Density among crystals with the rock-salt structure that contain phosphorus

We search 14 crystals with the rock-salt structure that contain phosphorus for a density of 3.6 g/cm³, within 0.3 g/cm³. The calculations use PET-OMAD-S in UPET. One candidate is done at a time.

Known beforehand: the mean atomic mass of every candidate.

| candidate | mean atomic mass (u) |
|---|---|
| LaP | 84.94 |
| ScP | 37.97 |
| TaP | 105.96 |
| ZrP | 61.10 |
| SnP | 74.84 |
| GaP | 50.35 |
| AlP | 28.98 |
| InP | 72.90 |
| MoP | 63.46 |
| HfP | 104.73 |
| TiP | 39.42 |
| YP | 59.94 |
| BP | 20.89 |
| NbP | 61.94 |

Earlier data on crystals with the rock-salt structure that contain phosphorus help here. Those with a higher mean atomic mass tend to have a higher density. So the mean atomic mass points to the next candidate.

The search begins with MoP, whose density is 7.2 g/cm³.

The result is above the target. So the next pick is AlP, with a lower mean atomic mass of 28.98 u. It gives 3.0 g/cm³.

Linear estimate from the last two results: a mean atomic mass of about 33.91 u. The nearest remaining candidate is ScP (37.97 u). Result: 3.5 g/cm³.

This is the crystal that was sought.